### Finding the strain along [001] under uniaxial stress at which BiClO (P4/nmm) reaches a target density

Question: what strain along [001] under uniaxial stress gives BiClO (P4/nmm) a density of 7.84 g/cm³, within 0.01 g/cm³? The runs below use MACE-MPA-0+D3(BJ) as implemented in MACE 0.3.16. I can run calculations only at the following settings: -2, -1, 0, +1 and +2 %.

Run one, at 0 %: 7.76 g/cm³.

So far the result is too low. Because stretching a crystal usually lowers its density, the next run used -2 %. It gives 7.84 g/cm³. This meets the target within the tolerance, which ends the search after two runs.